To locate the biaxial strain in the (001) plane giving a volume per atom of 18.894 Å³ (within 0.040 Å³) for PtS (P4_2/mmc), a series of PET-OMat-S calculations was run in UPET 0.3.1. The grid of settings comprised -3, -2, -1 and 0 % only.

A first calculation was made at -2 % and gave 18.575 Å³.

The run so far had given a value that was too low. The next setting, 0 %, was taken on the side indicated because stretching a crystal usually gives it more volume. It yielded 19.015 Å³.

From the last two points, a linear estimate put the target at roughly -0.6 %. The closest setting, -1 %, was used next and gave 18.794 Å³.

Although the target of 18.894 Å³ fell between the results of the adjacent settings -1 % and 0 %, neither was within the tolerance. The nearest result was 18.794 Å³, obtained with -1 %. Interpolating linearly gave an estimate of about -0.5 % for the target.

All runs described above are listed in the table below in the order in which they were performed.

| strain (%) | volume per atom (Å³) |
|---|---|
| -2 | 18.575 |
| 0 | 19.015 |
| -1 | 18.794 |